## Selection among point defects in crystals that contain rhenium by change in volume per atom

This section describes a search among 10 point defects in crystals that contain rhenium for one whose change in volume per atom equals 4.7 %, within 0.1 %. Each candidate is calculated individually with PBE+D3(BJ) in VASP.

For all candidates, the distance to the site's neighbours has already been calculated. The values are collected below.

\begin{tabular}{lrrr}
\hline
candidate & crystal structure & defect & mean distance to neighbours (Å) \\
\hline
ReWSeS3 & P3m1 & 8.33\% P & 2.40 \\
ReMo2S6 & Cm & 4.17\% P & 2.43 \\
ReMo3Se2S6 & Cm & 16.7\% Cl & 2.72 \\
Hf3ReS8 & P-6m2 & In-doped, cell of 36 atoms & 2.64 \\
ReMo3Se4S4 & Pm & 25\% Br & 2.85 \\
NbReTeS3 & P3m1 & P-doped, cell of 24 atoms & 2.41 \\
ReMoSe2S2 & C2/m & 25\% Sb & 2.74 \\
TaReMo2S8 & Imm2 & 6.25\% Sb & 2.77 \\
ReMoS4 & C2/m & P-doped, cell of 24 atoms & 2.43 \\
ReMo3S8 & Pmm2 & Sc-doped, cell of 24 atoms & 2.47 \\
\hline
\end{tabular}

Earlier results for point defects in crystals that contain rhenium show that those with a larger distance to the site's neighbours mostly have a larger change in volume per atom. This relation is used to guide the choice of candidates.

The first calculation is carried out for In-doped Hf3ReS8 and yields a change in volume per atom of -0.3 %. This is too low, so a crystal with a larger distance to the site's neighbours is chosen next: ReMo3Se4S4 with 25% Br, with a distance to the site's neighbours of 2.85 Å. It gives 4.7 %. This is the crystal that was sought, and the search concludes here.